## Density of BaTi2O5 (C2) as a function of biaxial strain in the (100) plane

PET-OMat-S+D3(BJ) calculations in UPET locate the biaxial strain in the (100) plane that gives BaTi2O5 (C2) a density of 5.21 g/cm³, within 0.01 g/cm³. The available runs cover -3.6, -2.4, -1.2 and 0 % and no settings in between.

We start at 0 % and obtain 5.05 g/cm³. The current result is too low, and stretching a crystal usually lowers its density. The search therefore tries −1.2 % next and obtains 5.13 g/cm³. The straight line through the two latest runs hits the target at about −2.4 %. We take −2.4 %, the nearest setting, and obtain 5.21 g/cm³. That result meets the tolerance, and the search ends after three runs.